**Choosing the strain along [0001] under uniaxial stress for a target minimum direct gap in InAlN2 (P3m1)**

This section looks for the strain along [0001] under uniaxial stress that brings the minimum direct gap of InAlN2 (P3m1) to 0.45 eV within 0.02 eV. Each run is a BLYP+D3 calculation in SIESTA 5.4.2. The crystal structures had been relaxed with PBEsol before these calculations. You can pick from -1.5, 0, +1.5 and +3 %, and no other settings are possible for the runs.

Our starting point is 0 %, with a result of 0.54 eV. That is too high. One run does not tell us which way to go, so we make a second run at -1.5 %, which gives 0.63 eV. A linear estimate from the last two runs points to about +1.5 %. We take +1.5 %, the closest available setting, and get 0.44 eV. That is close enough to 0.45 eV, and the search ends after three runs.